Runs with LDA in SIESTA determine at which strain along [1-100] under uniaxial stress the volume per atom of WS2 (P6_3/mmc) comes to 17.05 Å³, within 0.03 Å³. Calculations can be run at 0, +1.5, +3 and +4.5 % only.

The search starts at 0 %, with a result of 16.88 Å³. So far the result is too low, and because stretching a crystal usually gives it more volume, the search moves to +3 %: 17.22 Å³. The last two runs, joined by a straight line, put the target at about +1.5 %. The run at +1.5 %, nearest available, gives 17.04 Å³. This is within the tolerance. The search is complete after three runs.